I wanted to find the share of In replaced by Ga at which AlIn3O6 (R3) had a formation energy of −2.33 eV/atom, to within 0.01 eV/atom, and ran LDA calculations in Quantum ESPRESSO to find it. I was limited to runs at 0, 33.3, 66.7 and 100 %, so no intermediate settings were tried.

Starting at 0 %, I got −2.25 eV/atom. The result from the first run, made at an end setting, was too high. Because no setting existed past that end, the search could only continue in one direction, and 33.3 % gave −2.33 eV/atom. Since that was close enough to −2.33 eV/atom, no further runs were needed.